Search among films that contain nitrogen for a target ionisation energy

For 13 films that contain nitrogen, the question is which one has an ionisation energy of 3.370 eV within 0.100 eV. Runs use PBEsol with the unnamed plane-wave code, one crystal at a time. The table lists the mean nearest-neighbour distance of every candidate, taken from earlier calculations.

```
candidate        crystal structure    film  mean nearest-neighbour distance (Å)
CsCN(010)                     Amm2   8.6 Å                                1.850
Sc3AlN4(11-20)                R-3m   7.7 Å                                2.067
ScN(110)               zinc blende   8.6 Å                                2.041
Sc2InN3(10-10)               P-3m1  14.0 Å                                2.142
AlGa3PN3(010)                   Cm   5.0 Å                                1.930
ScGaN2(10-10)                 R-3m   5.4 Å                                1.926
Si3As3N(0001)               P6_3/m   5.7 Å                                2.065
YSc2InN4(100)                I-4m2   9.3 Å                                2.208
YSc3InN5(110)                 I4mm   4.6 Å                                2.164
Li5NCl2(11-20)                R-3m   9.0 Å                                2.111
Y2ScGaN4(11-20)                R3m   8.2 Å                                2.131
Sr2NF(001)                   Fd-3m  10.6 Å                                2.520
Sn3N4(0001)                 P6_3/m   3.4 Å                                2.016
```

Among films that contain nitrogen, a larger mean nearest-neighbour distance has mostly gone with a lower ionisation energy in earlier results. The choice of the next candidate relies on this, within films that contain nitrogen only.

First candidate: CsCN(010), giving 5.668 eV. The next candidate, YSc3InN5(110), has a larger mean nearest-neighbour distance of 2.164 Å and gives 3.302 eV. The search stops here, since this crystal meets the target. Total: two runs.